The aim of this search is to find which of 12 crystals that contain indium has an elastic constant C33 of 62.8 GPa, within 10.0 GPa. The elastic constant C33 is calculated with PBEsol in VASP for one candidate at a time.

Earlier calculations provide the volume per atom of each candidate, and the table below summarises them.

\begin{tabular}{lrr}
\hline
candidate & structure & volume per atom (Å³) \\
\hline
CsInS2 & R-3m & 26.3 \\
InNiAg & P3m1 & 15.6 \\
In4SbAs3 & I-42m & 29.8 \\
In4SbAs2P & P-42m & 29.0 \\
InAuSb & P4/nmm & 24.5 \\
InBAsN & P3m1 & 14.8 \\
Al3In2As5 & R3m & 24.9 \\
Ga2InSb2P & I-4m2 & 27.4 \\
InCd2CuS4 & I-42m & 22.7 \\
GaInAg2Te4 & I-4 & 31.4 \\
Al2InCuO4 & P-6m2 & 10.8 \\
Al2GaIn3P6 & P3m1 & 22.8 \\
\hline
\end{tabular}

Earlier results for crystals that contain indium indicate that a larger volume per atom mostly goes together with a lower elastic constant C33. The choice of candidates was based on this.

The first calculation is made for InAuSb and gives 101.0 GPa.

As this is above the target, the next candidate is CsInS2, whose volume per atom of 26.3 Å³ is larger. Its calculation yields 90.7 GPa.

A linear estimate from the two most recent results places the target near a volume per atom of 31.2 Å³. Among the crystals left, GaInAg2Te4, with 31.4 Å³, is closest and yields 59.0 GPa.

This crystal is therefore the one that was sought, found after three runs.